In this example we had 10 crystals that contain fluorine and wanted to find one with a volume per atom of 14.0 Å³, within 0.1 Å³. We calculated the volume per atom with PBE+U in VASP, one candidate at a time.

We already had the mean atomic mass of all candidates, as shown in the table below.

| candidate | structure | mean atomic mass (u) |
|---|---|---|
| CsK2Ni3F9 | R-3m | 37.21 |
| Na2ScCoF7 | C2/m | 25.71 |
| CsInNiF6 | Imma | 46.71 |
| CrFe2F9 | P-3m1 | 27.89 |
| RbMnNiF6 | Imma | 34.79 |
| CsKV2F8 | P4/nmm | 35.49 |
| FeAu2F8 | P2_1/c | 54.71 |
| ScFeF5 | Cmcm | 27.97 |
| CsKCr2F8 | P4/nmm | 35.67 |
| Na2NiSbF7 | Imma | 32.67 |

We used a trend seen in earlier results for crystals that contain fluorine: those with a higher mean atomic mass mostly had a larger volume per atom. This guided which candidate we picked.

1. We started with RbMnNiF6. Its volume per atom was 15.7 Å³.
2. The last value was too high, so we looked for a lower mean atomic mass. With 25.71 u, Na2ScCoF7 fit, and it gave 13.9 Å³.

Since this matched the target of 14.0 Å³ closely enough, we had found the crystal we wanted.